To determine at which strain along [100] under uniaxial stress the volume per atom of GeSnO4 (Cmmm) comes to 10.716 Å³ (within 0.010 Å³), we performed a series of rigid-ion Morse calculations with LAMMPS 22 Jul 2025. Runs can be carried out only at 0, +1.5, +3 and +4.5 %, with no intermediate settings.

We began at +3 %, which yields 10.791 Å³.

So far the value is too high. It is known that stretching a crystal usually gives it more volume, and the search therefore continues with +1.5 %, for which we obtain 10.712 Å³.

This value is within the tolerance, so the search ends after two runs.